Finding the share of Sr replaced by Mg that gives SrO (rock salt) a chosen density

The aim is to find the share of Sr replaced by Mg at which SrO (rock salt) has a density of 4.949 g/cm³, within 0.080 g/cm³. The runs use PBEsol in VASP. Runs can be made at 0, 25, 50, 75 and 100 % only.

The search starts at 75 %. This gives 3.919 g/cm³.

The result is too low. A second run at 100 % shows the direction. It gives 3.589 g/cm³.

The target lies in the other direction. The next run is made at 25 %. It gives 4.702 g/cm³.

The last two runs define a straight line. It meets the target at about 8 %. The next run is at 0 %, the nearest setting. The result is 5.086 g/cm³.

The search ended without a suitable setting. The settings 0 % and 25 % are neighbours, and the target lies between their results. Neither result is within the tolerance. The closest is 0 %, with 5.086 g/cm³. Linear interpolation places the target of 4.949 g/cm³ at about 9 %.